Search over biaxial strain in the (001) plane for a chosen maximum zone-centre phonon frequency without LO shift of LiAl (Fd-3m)

The question is which biaxial strain in the (001) plane brings the maximum zone-centre phonon frequency without LO shift of LiAl (Fd-3m) to 368.54 cm⁻¹, within 0.30 cm⁻¹. Each run uses PBEsol in GPAW. Only the settings -1.5, -0.75, 0, +0.75 and +1.5 % are available for runs.

The search starts at 0 % and gets 369.61 cm⁻¹. Too high so far. With a single run the direction is unknown, so +1.5 % is tried next: 367.69 cm⁻¹. A straight line through the last two runs reaches the target at about +0.84 %. The nearest available setting, +0.75 %, gives 368.52 cm⁻¹. The run at +0.75 % lands within tolerance: 368.52 cm⁻¹. Total: three runs.